### Finding the shear strain between [100] and [010] that gives HfTiO4 (Pmmm) the wanted mean nearest-neighbour distance

Question: which shear strain between [100] and [010] brings the mean nearest-neighbour distance of HfTiO4 (Pmmm) to 2.012 Å, within 0.001 Å? We use PBE calculations in VASP to find out. The available settings are 0, +2.25, +4.5 and +6.75 %. No other values can be used.

Run 1 is at 0 %. We get 2.015 Å. The result of the first run, at an end setting, is too high. This leaves settings on one side only. So +4.5 % is the next choice. It gives 2.009 Å. A linear estimate from the last two runs gives about +2.2 %. The nearest setting available is +2.25 %. There we get 2.012 Å. This is close enough to 2.012 Å. We stop after three runs.